# Search over strain along [0001] under uniaxial stress for a chosen minimum direct gap of ZnSiO3 (R32)

For ZnSiO3 (R32), the strain along [0001] under uniaxial stress giving a minimum direct gap of 3.782 eV, to within 0.007 eV, was sought through a series of calculations with PBE+D3 in CP2K. The geometries used here came from an earlier relaxation with PBEsol. The available settings were limited to -3, -2, -1 and 0 %, and no runs were made at other values.

Starting at 0 %, the calculation returned 3.645 eV. At the outermost setting, the first run had returned a value below the target. The search continued on the one remaining side with -2 %, which gave 3.748 eV. The straight line through the two most recent results crossed the target near -2.7 %. At -3 %, the nearest available setting, the result was 3.778 eV. The target of 3.782 eV was thereby met within the tolerance, and the search ended after three runs.